This search looks for an effective hole mass of 3.240 mₑ, within 0.030 mₑ, among 12 crystals that contain antimony. Each candidate is calculated in turn, using PBEsol in VASP.

Earlier calculations provide the band gap for all candidates, as listed here.

```
candidate,structure,band gap (eV)
K3SbS3,R3c,2.549
Li4Zn4SbP3,P-43m,0.355
B5SbAs2P2,Imm2,0.308
Ba2BiSbO6,C2/m,1.742
Sb4SeS3I4,Pm,1.198
Al6Sb3As2P,P3m1,0.412
Al3Ga3Sb2As3P,P31m,0.888
Al4Sb2AsP,I-4,1.073
SrCaMg4Sb4,C2/m,0.775
Al3InSb3As,R3m,0.496
Al4In4Sb7As,Fmm2,0.405
B4SbAs2P,P-42m,0.791
```

Earlier results for crystals that contain antimony show that those with a larger band gap mostly have a larger effective hole mass. This guides the choice.

The first candidate is Al4In4Sb7As. Its effective hole mass comes out as 0.079 mₑ. This falls short. The next candidate, K3SbS3, has a larger band gap of 2.549 eV. Its result is 3.251 mₑ. The search is complete. This is the crystal it was looking for.